Matching a target film height in InSe (single layer) by varying the biaxial strain in its plane

The biaxial strain in its plane is sought at which the film height of InSe (single layer) reaches 5.34 Å, within 0.01 Å. This is answered by calculations with PET-OMAD-S in UPET 0.3.1. Available settings: -1.5, -0.75, 0, +0.75 and +1.5 %. No other settings can be run.

The starting point is 0 %. There, 5.31 Å is found. This result is too low. To find the direction, a second run is needed. At +1.5 %, it gives 5.25 Å.

The target is placed at about -0.75 % by a straight line through the last two runs. The run at -0.75 %, the nearest setting, gives 5.34 Å. This lies within the tolerance of the target. The search is finished after three runs.